We calculate the formation energy of 13 crystals that contain tantalum one after another, with PET-MAD-S 1.6 in UPET 0.3.1, until one lands within 0.0500 eV/atom of -1.4231 eV/atom.

Earlier calculations give the volume per atom of each candidate:

| candidate | structure | volume per atom (Å³) |
|---|---|---|
| Ta2V3Si | P6_3/mmc | 14.7 |
| TaSi2 | I4/mmm | 14.3 |
| TaAl2 | P6_422 | 16.4 |
| TiTa | CsCl type | 17.5 |
| TaW3Si8 | C2/m | 13.6 |
| Ti2TaNbSi4 | Pmm2 | 15.2 |
| TaWMoP3 | Amm2 | 14.9 |
| TaMo2 | I4/mmm | 16.4 |
| Ta4NbC5 | P-6m2 | 11.6 |
| TaVN2 | P-6 | 10.5 |
| Ta2Nb2AsP3 | C2 | 16.3 |
| TiTaNbN3 | C2/m | 10.3 |
| Ta2C | CdI2 type | 13.8 |

The choice follows a trend seen in earlier results for crystals that contain tantalum. Those with a larger volume per atom mostly have a higher formation energy.

1. The candidate TiTa goes first and gives 0.0918 eV/atom.
2. The result exceeds the target. We move to a smaller volume per atom and pick TiTaNbN3 (10.3 Å³), which gives -1.4167 eV/atom.

This is the crystal sought. The search takes two runs in all.